We want the volume per atom of FeNi3 (Cu3Au type) at 10.607 Å³, within 0.007 Å³, and need the strain along [110] under uniaxial stress that gets us there. Method: PBEsol, program: the unnamed code. The available settings are limited to -3, -2, -1 and 0 %, and the answer must be sought among these.

At -1 % the first run comes out at 10.563 Å³. 0 % is the next setting to try, since the current value is too low and stretching a crystal usually gives it more volume. It comes out at 10.610 Å³. That is within the tolerance, so the search stops here after two runs.